**Tuning the isotopically pure lattice thermal conductivity at 300 K of CeO2 (fluorite) by strain along [110] under uniaxial stress**

I want to know at what strain along [110] under uniaxial stress the isotopically pure lattice thermal conductivity at 300 K of CeO2 (fluorite) comes to 13.40 W/(m K), within 0.08 W/(m K), and I determine this from r2SCAN calculations run in VASP 6.6.1. The settings open to me are 0, +0.8, +1.6 and +2.4 %. Nothing in between can be run.

The first run, at 0 %, gives 14.26 W/(m K).

The first run was at the end of the setting range, and its value was too high. With only one direction left, I moved to +0.8 %, which gave 13.40 W/(m K). That is within tolerance, so I stopped there.